# Minimum direct gap across crystals of space group R-3c

Goal: find, among 15 crystals of space group R-3c, a crystal whose minimum direct gap is 2.451 eV within 0.200 eV. Calculations use PBE in VASP, one candidate at a time. Formation energies for each candidate, from earlier calculations:

```
candidate  formation energy (eV/atom)
Na3AuO2                         −1.05
LaLuO3                          −3.54
LuScSe3                         −1.49
LuCrO3                          −2.77
Y2O3                            −3.56
InBO3                           −2.05
LuScS3                          −1.72
AlBiO3                          −2.06
LaAlO3                          −3.32
Rb3AgO2                         −0.90
GaBiO3                          −1.44
HfPb4O6                         −1.60
AlF3                            −3.54
LaGaO3                          −2.68
MgCO3                           −2.07
```

Previous data on crystals of space group R-3c link a higher formation energy to a smaller minimum direct gap in most cases, and that steers which candidate comes next. For AlF3, the first candidate, the calculated minimum direct gap is 7.558 eV. With the value too high, Rb3AgO2 comes next for its higher formation energy of −0.90 eV/atom, and it gives 1.739 eV. A linear estimate from the last two results places the target near a formation energy of −1.22 eV/atom. The closest remaining candidate is Na3AuO2 (−1.05 eV/atom), which gives 2.339 eV. This is the crystal we were looking for, so the search stops here.